# Screening crystals that contain nitrogen for a given density

Which of 8 crystals that contain nitrogen has a density of 6.32 g/cm³, within 0.20 g/cm³? The density is calculated for one candidate at a time with r2SCAN in VASP 6.6.1. Below, the mean atomic mass is listed for each candidate. These values are already known.

| candidate | mean atomic mass (u) |
|---|---|
| Ti2NbN3 (Pmmn) | 38.44 |
| Zr5C2N3 (C2/m) | 52.22 |
| Pb3SbN (Pm-3m) | 151.47 |
| LaMgNO (P4/mmm) | 48.31 |
| Zr2Hf3TiN6 (C2/m) | 70.82 |
| NbCrW2N4 (P3m1) | 71.08 |
| Sc3AlIn2N6 (Pmm2) | 39.63 |
| Ga2InN3 (Imm2) | 49.38 |

Among crystals that contain nitrogen, a higher mean atomic mass has mostly gone with a higher density in earlier results, and the search uses this.

The first candidate is Zr2Hf3TiN6, with a density of 10.28 g/cm³.

To lower the result, we choose Ti2NbN3, whose mean atomic mass of 38.44 u is lower. The calculation gives 6.42 g/cm³.

This crystal is therefore the one sought, and the search ends after two runs.